Biaxial strain in the (100) plane as a control parameter for the band gap of ScAl3N4 (Cm)

The question addressed here is at which biaxial strain in the (100) plane the band gap of ScAl3N4 (Cm) reaches 3.84 eV, within 0.01 eV. It is answered by r2SCAN calculations in VASP 6.6.1. Runs can be performed at -1, 0, +1 and +2 % and at no other settings.

The search begins at 0 %, where the value is 4.04 eV. This exceeds the target. To establish which way the value changes, a second run is made at -1 %, with the result 4.10 eV. The value moved away from the target. Reversing direction, the run at +1 % gives 3.94 eV. A straight line through the last two runs reaches the target at about +2.3 %. The nearest available setting, +2 %, gives 3.84 eV. The result is within the tolerance, so the search is complete after four runs.